**CsPbF3 (cubic perovskite): biaxial strain in the (001) plane for a specified in-plane stress**

At which biaxial strain in the (001) plane does CsPbF3 (cubic perovskite) have an in-plane stress of -1.423 GPa, within 0.100 GPa? This is determined with PBE calculations in VASP. Runs are possible only at -1.5, -0.75, +0.75 and +1.5 %.

The search begins at -0.75 %, with a result of -0.712 GPa. More stretching needs more tensile stress. As the value is too high, -1.5 % is the next setting to try. It gives -1.492 GPa. The result lies within the tolerance, and no further runs are needed.